# Finding the volume per atom that gives NbC (rock salt) a chosen pressure

The question is which volume per atom brings the pressure of NbC (rock salt) to 6.0 GPa, within 0.6 GPa. Calculations with PBEsol+D3(BJ) in the unnamed code answer it. The available settings are 10.56, 10.648, 10.775 and 11.206 Å³. No others can be run.

The first run, at 10.775 Å³, gives 0.0 GPa. So far the result is too low. Since a smaller volume means a higher pressure, the next setting is 10.648 Å³. It gave 4.1 GPa. A straight line through the last two results points to roughly 10.589 Å³. The next run uses 10.56 Å³, the nearest setting. It yields 7.1 GPa. The search ends without a match. The target of 6.0 GPa lies between the results for 10.56 Å³ and 10.648 Å³. Both results fall outside the tolerance. 10.56 Å³ comes closest, with 7.1 GPa. Linear interpolation puts the target at about 10.592 Å³.